# Finding the biaxial strain in the (001) plane that gives FeNiN (P4/mmm) a target density

For FeNiN (P4/mmm) we ask which biaxial strain in the (001) plane gives a density of 7.142 g/cm³ within 0.008 g/cm³. The answer comes from a series of PBE calculations carried out in SIESTA. Keep in mind that runs are possible only at 0, +0.5, +1 and +1.5 %.

At 0 %, the starting point, the result is 7.250 g/cm³. So far the result is too high. We know that stretching a crystal usually lowers its density, and this tells us which side to move to. The next setting is +0.5 %, and it gives 7.190 g/cm³. Drawing a straight line through the last two points, we expect the target at about +0.90 %. At +1 %, the nearest setting we can use, the result is 7.137 g/cm³. This matches the target of 7.142 g/cm³ within the tolerance, so the search stops after three runs.